Pressure as a handle on the lattice parameter c of LiYS2O8 (Amm2)

I looked for the pressure that brings the lattice parameter c of LiYS2O8 (Amm2) to 6.27 Å, within 0.02 Å, using PET-OMat-S+D3(BJ) in UPET. Runs are limited to 0, 5, 10 and 15 GPa, and no other settings are available.

The first setting tried is 15 GPa, which gives 5.93 Å.

As the value is too low and pressure usually shortens the lattice parameters, the search shifts to 10 GPa. That run gave 6.01 Å.

Right direction, not enough distance. Going further to 0 GPa gives 6.27 Å.

This one is inside the tolerance, which ends the search.